A crystal with the wanted shear modulus among crystals of four elements

Using UPET 0.3.1 with PET-OMat-S, candidates among 11 crystals of four elements are calculated one by one until one has a shear modulus of 46.34 GPa, within 3.00 GPa.

Listed here: volume per atom for every candidate, taken from earlier calculations.

```
candidate    structure  volume per atom (Å³)
CsLiCoF4        P4/mmm                  17.2
FePdSiGe          P2_1                  13.4
Sc2Ni2SnSe         R3m                  18.2
Li2IrOsO6          R-3                  10.1
NiCu2Ag3Sn2       Amm2                  16.8
AlBSbP            Pmm2                  19.4
K3Zn2HgSb3         R32                  34.1
Co3Ni3Sn4S4         Cm                  16.2
ScAlInN3          C2/c                  11.1
Hg5TeSe2S2        C222                  30.4
MnCdTeSe          P3m1                  24.4
```

Earlier results for crystals of four elements show that those with a larger volume per atom mostly have a lower shear modulus. This guides the choice. The first calculation, for K3Zn2HgSb3, gives 14.06 GPa. To bring the value up, Hg5TeSe2S2 is chosen (volume per atom 30.4 Å³, smaller). Result: 14.74 GPa. The result is below target. Next comes MnCdTeSe, whose volume per atom is smaller at 24.4 Å³, and it gives 7.76 GPa. The result for MnCdTeSe moved away from the target, against the rule of thumb. So the volume per atom is not all that counts. To bring the value up, Co3Ni3Sn4S4 is chosen (volume per atom 16.2 Å³, smaller). Result: 43.35 GPa. Match found. The search ends with this crystal.